Biaxial strain in the (001) plane and the maximum zone-centre phonon frequency without LO shift of GaInAsP (P-4m2)

The aim was to find the biaxial strain in the (001) plane at which the maximum zone-centre phonon frequency without LO shift of GaInAsP (P-4m2) reached 330 cm⁻¹, within 1 cm⁻¹. Each run was a PBEsol calculation in VASP. Runs were possible only at -0.75, 0, +0.75 and +1.5 %.

A first run was made at 0 %, giving 339 cm⁻¹.

Since the result was too high and a single run did not show the direction, +1.5 % was tried next. The value there was 330 cm⁻¹.

This met the target within the tolerance. In all, two runs were made.